At what biaxial strain in the (010) plane does the volume per atom of MgCd3Te4 (Cm) come to 34.60 Å³ (within 0.06 Å³)? To find out, we ran PBEsol calculations in GPAW. Only a fixed set of settings is available for runs, namely -1.2, 0, +1.2 and +2.4 %.

The first result, at 0 %, is 33.74 Å³. The value so far is too low. Since stretching a crystal usually gives it more volume, the next setting to try is +1.2 %, and it gives 34.14 Å³. A linear estimate from the last two runs gives about +2.6 %. The nearest setting we can use is +2.4 %, and it gives 34.58 Å³. This is close enough to the target of 34.60 Å³, which ends the search after three runs.